The electron affinity of Al2O3 (R-3c) is to be brought to 2.04 eV, within 0.01 eV. The required thickness of a film with (0001) faces is found by runs with LDA, done in SIESTA 5.4.2. Before these calculations, the structures had been relaxed with PBE. Calculations can be carried out at 6.6, 8.7, 10.9 and 13.1 Å, and at no other settings.

The starting point is 6.6 Å. There, 2.30 eV is found. Too high a value was returned by the first run. That run had been made at an extreme setting. For this reason the remaining candidates all lie on one side, and 10.9 Å is taken next. The result is 2.08 eV.

The last change helped, but not enough. So the search goes further, to 13.1 Å. There, 2.04 eV is found. With this, the tolerance is met after three runs. No further runs are made.